This search looks among 12 crystals that contain gallium for a volume per atom of 11.3 Å³, within 0.6 Å³, calculating one candidate at a time with PBE+D3(BJ) in GPAW.

The mean atomic mass of each candidate is already known and is listed below.

| candidate | structure | mean atomic mass (u) |
|---|---|---|
| GaInO2 | P6_3/mmc | 54 |
| GaIn3Se3S | P3m1 | 85 |
| NbGaS4 | P-6m2 | 48 |
| GaInCu2S4 | I-4 | 55 |
| Zn2Ga2Te5 | P-3m1 | 101 |
| GaN | NiAs type | 42 |
| AlGaSbAs | P3m1 | 73 |
| Ta2GaBiSe8 | P2 | 106 |
| NbGaSe2S2 | Pm | 64 |
| Al2GaN3 | I-4m2 | 28 |
| AlGaCO | P3m1 | 31 |
| Al3GaIn4Se4S4 | Pm | 66 |

Among crystals that contain gallium, a higher mean atomic mass has mostly gone with a larger volume per atom in earlier results. The search uses this as a guide.

Ta2GaBiSe8 is the first candidate. Its volume per atom is 24.5 Å³. Too high. Next comes GaInO2, whose mean atomic mass is lower at 54 u, and it gives 13.0 Å³. Drawing a straight line through the last two results points to a mean atomic mass of about 46 u. NbGaS4, with 48 u, is nearest among those left and gives 18.3 Å³. Contrary to the rule of thumb, the value for NbGaS4 is further from the target, so more than mean atomic mass matters. The search proceeds. Since the result is too high, Al2GaN3 is chosen for its lower mean atomic mass (28 u). It gives 11.0 Å³. With the target of 11.3 Å³ met within the tolerance, this crystal is the one that was looked for.